**Ionisation energy among films that contain sulfur**

The aim is to identify, among 8 films that contain sulfur, a crystal whose ionisation energy is 6.1 eV within 0.1 eV. Calculations with PBE+D4 in VASP are performed on one candidate at a time. Prior to these calculations, the structures were relaxed with PBE.

Earlier calculations provide the band gap of each candidate, as listed in the following table.

| candidate | crystal structure | film | band gap (eV) |
|---|---|---|---|
| Zn2CdSeS2(100) | Imm2 | 8.0 Å | 1.85 |
| LiAlS2(11-20) | R3m | 7.6 Å | 2.61 |
| CdS(11-20) | wurtzite | 8.4 Å | 1.85 |
| Zn2CdHgS4(11-20) | P3m1 | 10.0 Å | 1.49 |
| Cd2SeS(11-20) | R-3m | 7.9 Å | 0.27 |
| Mg5TeSe3S(100) | Imm2 | 8.6 Å | 2.02 |
| Au2S3(010) | Fdd2 | 10.8 Å | 0.30 |
| Zn3Se2S(11-20) | P3m1 | 6.0 Å | 2.07 |

Earlier results for films that contain sulfur show that those with a larger band gap mostly have a higher ionisation energy, and this tendency guides the choice of candidates.

Starting with Zn3Se2S(11-20), the calculated ionisation energy amounts to 5.8 eV. The value lies below the target. The next candidate is therefore LiAlS2(11-20), with a larger band gap of 2.61 eV, and its calculation yields 6.1 eV. This crystal thus satisfies the condition of the search, which ends here.